Our question is this: which pressure brings the shortest interatomic distance of CaMnO3 (cubic perovskite) to 1.863 Å, to within 0.002 Å? To find out, we run calculations with PBEsol in the unnamed code. For this question, the runs are limited to -1, 0, 0.3, 0.7, 1.5, 3, 5, 7.5 and 10 GPa. Other settings cannot be computed here.

The calculation at 0.3 GPa comes first and gives 1.858 Å. The current result is too low. We can use what we know, namely that pressure usually brings the atoms closer together, to pick -1 GPa as the next setting. It gives 1.863 Å. This result is within the tolerance, and we are done after two runs.